Question: at what strain along [001] under uniaxial stress is the volume per atom of MnSe2O6 (P2_1/c) equal to 14.036 Å³, within 0.009 Å³? Method: r2SCAN calculations with VASP. Keep in mind that runs can be done at -1.5, 0, +1.5 and +3 % and nowhere in between.

Start with 0 %: the result is 13.906 Å³.

The value is too low. Since stretching a crystal usually gives it more volume, the next setting to try is +3 %, which gives 14.039 Å³. The result is within the tolerance, so no more runs are needed. The search took two runs.